Which pressure brings the Fermi velocity of AlCo (CsCl type) to a set value?

Which pressure gives AlCo (CsCl type) a Fermi velocity of 3.09 ×10⁵ m/s, to within 0.01 ×10⁵ m/s? Runs with r2SCAN in VASP settle the question. Only the settings 0, 3, 6 and 9 GPa are available for runs.

The search begins at 0 GPa, which gives 2.98 ×10⁵ m/s.

The first value is too low, and the setting behind it already lies at the edge of the range. The remaining candidates all lie on one side, and 3 GPa comes next. It yields 3.04 ×10⁵ m/s.

A straight line through the last two runs reaches the target at about 5.5 GPa. The nearest available setting is 6 GPa, which gives 3.09 ×10⁵ m/s.

That meets the target within the tolerance. The search ends here, after three runs.

The following table gathers the runs described above, in the order in which they ran.

```
pressure (GPa)  mean Fermi velocity (×10⁵ m/s)
0                                         2.98
3                                         3.04
6                                         3.09
```